For Al2Ga5As5P2 (R3m), find the strain along [1-100] under uniaxial stress that gives a volume per atom of 22.658 Å³, to within 0.030 Å³. You compute each setting with PBE in VASP. For this task, you pick your runs from -1.5, 0, +1.5 and +3 % and from nothing else.

A first calculation at +3 % gives 23.229 Å³. So far the result is too high. We know that stretching a crystal usually gives it more volume. This tells us which side to search, and the next run uses +1.5 %, which gives 23.031 Å³.

A straight line through the two latest points meets the target at roughly -1.3 %. At -1.5 %, the nearest setting, the result is 22.651 Å³. This lies within the tolerance, so the search stops.